PbTiO3 (P4mm): solving for the biaxial strain in the (001) plane at a wanted band gap

For PbTiO3 (P4mm), I searched for the biaxial strain in the (001) plane that gives a band gap of 3.661 eV within 0.009 eV, using PBE0 in the unnamed code. The structures had been relaxed with PBEsol beforehand. Only -2, -1, 0, +1 and +2 % can be run, and nothing in between.

First run, at -2 %: 3.687 eV. Too high at the extreme setting means the remaining settings are all on one side. The next run uses -1 % and returns 3.643 eV. Neither -2 % nor -1 % gets within the tolerance, although the two are neighbours and their results enclose 3.661 eV. Closest: -1 % (3.643 eV). If the value varied linearly between them, the target would be reached at about -1.4 %.